**Finding a crystal with a set maximum atomic spin moment among films that contain nickel**

The question was which of 15 films that contain nickel has a maximum atomic spin moment of 2.0 μB, within 0.1 μB. We calculated the maximum atomic spin moment for one candidate at a time with PBEsol in VASP 6.6.1. The table below lists the density of states near the Fermi level of each candidate, taken from earlier calculations.

```
candidate      crystal structure                     film  DOS within 0.2 eV of the Fermi level (states/eV per atom)
GaNi3(111)            Cu3Au type                    4.1 Å                                                       1.28
Co3NiPd2(100)                  –   8 Å, Ni at the surface                                                       1.25
Ni2Cu2Rh(001)                  –  12 Å, Rh at the surface                                                       1.22
Fe3Ni2(001)                    –  13 Å, Ni at the surface                                                       0.93
Co2Ni3(0001)                   –  10 Å, Co at the surface                                                       1.39
NiRh4(110)                     –  13 Å, Ni at the surface                                                       1.55
Fe2CoNi2(110)             I4/mmm                    5.2 Å                                                       1.32
Fe2Ni3(111)                    –  10 Å, Fe at the surface                                                       1.36
MnNi(110)              CsCl type                   16.3 Å                                                       0.68
FeNi2Pt(110)                Pmmm                    6.3 Å                                                       1.03
CoNi(0001)                     –   8 Å, Ni at the surface                                                       1.11
Fe2Co3Ni(110)               Pmm2                    6.0 Å                                                       1.13
Ni2CuPt(110)                   –   8 Å, Cu at the surface                                                       1.47
Fe2NiSi(110)               F-43m                    7.9 Å                                                       0.87
MnFeNiPd(110)               Pmm2                    4.3 Å                                                       0.94
```

Earlier results had shown that, for films that contain nickel, the density of states near the Fermi level and maximum atomic spin moment mostly move in opposite directions, a higher density of states near the Fermi level going with a smaller maximum atomic spin moment. This informed the choice.

We started with Fe3Ni2(001), which gave 2.6 μB. Too high. The next candidate, FeNi2Pt(110), had a higher density of states near the Fermi level of 1.03 states/eV per atom and came out at 3.0 μB. For FeNi2Pt(110), the value moved away from the target, which showed that the density of states near the Fermi level was not the only factor. We carried on with the search. Since the result was too high, we chose Co3NiPd2(100), with a higher density of states near the Fermi level (1.25 states/eV per atom). Its result was 2.0 μB. This was the crystal we were looking for, so the search ended after three runs.